Suppose we want the band gap of SrSe (rock salt) to be 1.910 eV, within 0.020 eV. At which pressure does this happen? We find out through calculations with PBEsol, run in VASP. Only 0, 2, 4 and 8 GPa are available as settings for the runs, and any answer must be chosen from among them.

A first run at 0 GPa gives us 2.024 eV.

Since the first run sat at the edge of the available settings and its value was too high, all remaining candidates lie on one side. Of these, 2 GPa comes next, and it gives 1.923 eV.

The result lies within the tolerance, which means the search is finished. Reaching 1.910 eV took two runs.